## Which pressure brings NiPtSi2 (Pmc2_1) to the wanted volume per atom?

Our target is a volume per atom of 12.83 Å³ for NiPtSi2 (Pmc2_1), within 0.06 Å³. We vary the pressure and calculate each setting with PBEsol in the unnamed code. We restrict the search to 0, 5, 10 and 15 GPa, since the setup allows runs at these settings only.

At 5 GPa, the first calculation yields 13.00 Å³. The result so far is too high. Since pressure lowers the volume per atom, the search moves to 10 GPa, which gives 12.71 Å³. Between 5 GPa and 10 GPa, which sit next to each other among the available settings, the result crosses 12.83 Å³ without either run landing within the tolerance. The search reports 10 GPa as the closest, at 12.71 Å³. Linear interpolation gives about 7.9 GPa.